Finding one of the crystals of space group P-62m with the wanted maximum zone-centre phonon frequency without LO shift

We have been working through 10 crystals of space group P-62m to find one with a maximum zone-centre phonon frequency without LO shift of 247.2 cm⁻¹, within 7.0 cm⁻¹, by calculating the maximum zone-centre phonon frequency without LO shift of each candidate in turn with SevenNet-0 in SevenNet 0.13.0. We started from the known mean atomic mass of all candidates, given in the table below.

| candidate | mean atomic mass (u) |
|---|---|
| Zn2SnF6 | 40.4 |
| Zr6Ga2Ag | 88.3 |
| LaFeGe | 89.1 |
| LiCuSi | 32.9 |
| Ta2VN3 | 75.8 |
| Zr10Al3As3 | 76.1 |
| ZnNiAg | 77.3 |
| Zr10Al3P3 | 67.9 |
| Pt6SiGe2 | 149.3 |
| TiReGe | 102.2 |

Earlier results for crystals of space group P-62m show that those with a higher mean atomic mass mostly have a lower maximum zone-centre phonon frequency without LO shift, and this was used to guide the choice of candidates. A first calculation, for Zr10Al3P3, yielded a maximum zone-centre phonon frequency without LO shift of 305.5 cm⁻¹. This is too high, so we turned next to a crystal with a higher mean atomic mass, namely Zr6Ga2Ag, whose mean atomic mass is 88.3 u. It gave 171.3 cm⁻¹. Drawing a straight line through the two most recent results points to a mean atomic mass of roughly 76.8 u. Among the candidates left, ZnNiAg lies closest, at 77.3 u, and its calculation returned 248.0 cm⁻¹. That matches the target of 247.2 cm⁻¹, and the search was complete.